I wanted to find the strain along [11-20] under uniaxial stress at which SiGeSn (P3m1) has a volume per atom of 25.17 Å³, give or take 0.02 Å³, and used PBEsol in the unnamed plane-wave code to get there. My runs are limited to -3, -2, -1 and 0 %, with nothing in between.

I started at 0 % and got 25.56 Å³. At this point the value is too high. Since stretching a crystal usually gives it more volume, I moved to -2 %, which gave 25.29 Å³. Linearly, the last two runs point to about -2.9 %. I used -3 %, the nearest available setting, which comes out at 25.16 Å³. That meets the target within the tolerance, after three runs.